Which of the crystals of space group I4/mmm that contain iridium has the wanted basal-plane Drude plasma energy

A basal-plane Drude plasma energy of 3.8 eV, within 0.1 eV, is sought among 10 crystals of space group I4/mmm that contain iridium. The basal-plane Drude plasma energy of each candidate is obtained separately from a PBEsol calculation in VASP 6.6.1.

For each candidate the volume per atom is already known from earlier calculations, and these values are collected in the following table.

```
candidate	volume per atom (Å³)
Cu3Ir	12.166
LuIr2Si2	15.862
PtRhIr2	14.149
BaIr2Bi2	25.495
BaIr2P2	19.428
YIr2Si2	16.177
BaIr2B2	17.288
LaIr2Si2	17.242
Co4Ir	11.189
TiIr3	14.165
```

Among crystals of space group I4/mmm that contain iridium, a larger volume per atom has generally gone together with a lower basal-plane Drude plasma energy in earlier results, which helps to decide which candidate to try.

1. First to be calculated is Co4Ir, which comes out at 6.0 eV.
2. As the result is too high, the search moves to a larger volume per atom and takes LaIr2Si2 (17.242 Å³), which comes out at 3.3 eV.
3. The last two results, taken on a straight line, point to a volume per atom of about 16.121 Å³, so YIr2Si2 is chosen, whose volume per atom of 16.177 Å³ is closest among those left. It gives 3.8 eV.

The value is close enough to the target of 3.8 eV, so the search ends with this crystal.